Question: at which pressure does the minimum direct gap of Cu2O (Pn-3m) reach 0.70 eV, within 0.01 eV? Calculations with LDA (VWN) in FLEUR MaX-R8.1 answer it. All structures were relaxed with PBEsol before these calculations. Runs are possible only at 0, 3, 6 and 9 GPa.

The first try uses 0 GPa and yields 0.59 eV. The opening run takes an extreme setting. Its value comes out too low, so only the settings on one side stay in play. Next is 6 GPa, which gives 0.70 eV. This meets the target of 0.70 eV within the tolerance, and the search stops.